At what pressure does the mean nearest-neighbour distance of NbAlO4 (P-4m2) reach 1.887 Å, within 0.001 Å? This is determined by calculations with CHGNet 0.3.0+D3(BJ) in the chgnet package. The available settings are limited to 0, 5, 10 and 20 GPa, and no runs can be made at other values.

Starting at 0 GPa, the result is 1.909 Å. It is known that pressure usually brings the atoms closer together. With the current value too high, this points to 10 GPa as the next setting, which gives 1.897 Å. Drawing a straight line through the last two results places the target at about 18.3 GPa. The run is made at 20 GPa, the nearest setting, and gives 1.887 Å. This agrees with the target of 1.887 Å within the tolerance. The search stops.